## Which strain along [001] under uniaxial stress brings BaTiO3 (cubic perovskite) to the desired transverse strain

The task was to determine the strain along [001] under uniaxial stress that brings the transverse strain of BaTiO3 (cubic perovskite) to 0.528 % within 0.050 %. I used LDA in VASP for this. Please keep in mind that the runs are restricted to -2, -1, +1 and +2 %.

I began at -1 %, which gave 0.262 %. With the result too low, I relied on the fact that a crystal that is stretched in one direction usually shrinks across it. That points towards -2 %, which gave 0.536 %. With this result the target is met within the tolerance, after two runs. If one interpolates between the runs, a value of exactly 0.528 % corresponds to about -1.97 %.